**Determination of the pressure that yields a target lattice parameter a in ZrSiO4 (I4_1/amd)**

Using LAMMPS at the rigid-ion Morse level, we search for the pressure at which the lattice parameter a of ZrSiO4 (I4_1/amd) equals 6.433 Å within 0.007 Å. Calculations could be carried out only at 0, 5, 10 and 20 GPa.

We begin at 0 GPa, which gives 6.565 Å. The current value is too high. As pressure usually shortens the lattice parameters, the appropriate next setting is 10 GPa, for which the calculation returned 6.491 Å. A linear estimate from the last two runs gives about 17.8 GPa. The nearest setting that can be used is 20 GPa, yielding 6.429 Å. This falls within the tolerance, and the search is accordingly concluded.